This page tracks a search for the biaxial strain in the (0001) plane that brings the minimum direct gap of KSn4P3O12 (R3c) to 3.69 eV within 0.01 eV, with each run done in VASP at the PBE level. Because runs can only be done at -2.4, -1.2, 0 and +1.2 %, the question has to be settled at one of these settings.

The first run, at 0 %, gives 3.81 eV. This is too high, and a single run does not tell us which way to go, so a second run is made at +1.2 %. It gives 3.86 eV. A straight line through the last two runs reaches the target at about −2.9 %. The nearest available setting is −2.4 %, and it gives 3.69 eV. The result is within the tolerance, which completes the search after three runs.

Below, each run mentioned in the text appears once, in the same order as it was made.

```
strain (%)  minimum direct gap (eV)
0                              3.81
1.2                            3.86
−2.4                           3.69
```